The task is to find the share of La replaced by Y at which the refractive index at 193 nm of LaLuO3 (Pnma) reaches 2.88, within 0.02. We answer this with r2SCAN calculations in VASP 6.6.1. The relaxation of the structures was carried out with PBEsol, before the calculations reported here. The available settings are 0, 50, 75 and 100 %. Calculations at any other setting cannot be requested.

The search begins with a run at 50 %, which gives 2.65.
Since the result is too low and a single point says nothing about the direction, we add a run at 75 %, which gives 2.71.
We moved in the right direction but are not there yet. Going further, to 100 %, gives 2.87.
With that, the target is reached within the tolerance and the workflow stops.